Calculations at the PBEsol level with the unnamed plane-wave code were used to find the biaxial strain in the (110) plane for which the strain normal to the plane of V3Co (Pm-3n) equals 0.8 % to within 0.2 %. The available settings are restricted to -2, -1, +1 and +2 %.

A first run at -2 % gave 1.7 %.

The value obtained so far was too high. Since a crystal that is stretched in a plane usually gets thinner across it, the search moved to -1 %, which gave 0.8 %.

This is within the tolerance, and the search was therefore ended.